The target is a formation energy of −2.9080 eV/atom for CsVF4 (P-62m), with a tolerance of 0.0080 eV/atom. The setting varied is the share of V replaced by Cr. Each run uses PBEsol in VASP 6.6.1. Calculations are available only at 0, 33.3, 66.7 and 100 %.

At 66.7 %, the first run gives −2.8052 eV/atom.

This value is too high. One run does not show which way to go. A second run is therefore made at 33.3 %. It gives −2.8592 eV/atom.

A linear estimate gives about 3 %. The run is made at 0 %, as close as the settings allow. The result is −2.9116 eV/atom.

This value is close enough to the target. The search is complete.